Matching a wanted minimum direct gap within crystals of two elements

To find which of 11 crystals of two elements reaches a minimum direct gap of 1.70 eV within 0.20 eV, the candidates are calculated in turn with B3LYP in the unnamed code. The crystal structures used here were relaxed beforehand with PBE.

The following table gives the mean atomic mass of every candidate, which is known in advance.

\begin{tabular}{lr}
\hline
candidate & mean atomic mass (u) \\
\hline
SiO2 (I4\_1/amd) & 20 \\
CoP2 (P2\_1/c) & 40 \\
TiO2 (P4\_2/mnm) & 27 \\
AlN (wurtzite) & 20 \\
SiO2 (P4\_2/mnm) & 20 \\
Si7Ge (P-43m) & 34 \\
AlN (rock salt) & 20 \\
SnO2 (P4\_2/mnm) & 50 \\
ZrO2 (P4\_2/nmc) & 41 \\
SnO2 (P4\_2/nmc) & 50 \\
RuAs2 (Pnnm) & 84 \\
\hline
\end{tabular}

In earlier results for crystals of two elements, the minimum direct gap mostly falls as the mean atomic mass rises, so that a higher mean atomic mass goes with a smaller minimum direct gap. The candidates are chosen accordingly. The first crystal to be calculated is ZrO2, and the result is 6.05 eV. To bring the value down, the next candidate should have a higher mean atomic mass. The choice is RuAs2, at 84 u, which gives 1.80 eV. That meets the target of 1.70 eV within the tolerance, and the search stops after two runs.